Target: a density of 10.27 g/cm³ for Th (fcc), within 0.50 g/cm³. Variable: share of Th replaced by Sc. Method: r2SCAN in VASP 6.6.1. The calculations can be done at 0, 25, 50, 75 and 100 % and at no other setting.

A first calculation at 50 % yields 8.04 g/cm³.

A second run is needed to find the direction, since the value is too low. At 100 % it gives 2.97 g/cm³.

From the last two runs, a straight line puts the target at about 28 %. At 25 % the value is 10.00 g/cm³.

The tolerance is met. The search stops here.